This search covers 12 crystals that contain cobalt. The goal is a density of states near the Fermi level of 0.77 states/eV per atom within 0.04 states/eV per atom, and candidates are calculated one after another using PBEsol in GPAW. Earlier calculations give the following values of mean nearest-neighbour distance for the candidates:

| candidate | structure | mean nearest-neighbour distance (Å) |
|---|---|---|
| CoCuAu2 | C2/m | 2.67 |
| MnCo2Ge | Heusler | 2.45 |
| MnCoNi3Pd3 | P-4m2 | 2.54 |
| Fe2Co3Ni3 | P4mm | 2.46 |
| HfCo3 | Cu3Au type | 2.60 |
| CoNiW2Si2 | R-3m | 2.41 |
| In3CoAu2 | P3m1 | 2.75 |
| CoCu | P4/nmm | 2.44 |
| CoPtSiGe | Pm | 2.33 |
| Al2Co3Ru3 | P-6m2 | 2.57 |
| V2MnCo | P4/mmm | 2.46 |
| CoPd | R-3m | 2.61 |

We rely on a trend seen earlier for crystals that contain cobalt: where the mean nearest-neighbour distance is larger, the density of states near the Fermi level is mostly higher as well. This helps decide which candidate comes next.

We start with CoPtSiGe. It gives 0.26 states/eV per atom. Too low. We move to a crystal with a larger mean nearest-neighbour distance, namely MnCoNi3Pd3 (2.54 Å), which gives 1.08 states/eV per atom. That is above the target, so the next candidate should have a smaller mean nearest-neighbour distance: CoNiW2Si2, whose mean nearest-neighbour distance is 2.41 Å. It gives 0.51 states/eV per atom. That is below the target, so the next candidate should have a larger mean nearest-neighbour distance: Fe2Co3Ni3, whose mean nearest-neighbour distance is 2.46 Å. It gives 0.79 states/eV per atom. That meets the requirement, and this crystal is the one the search was after. The search took four runs.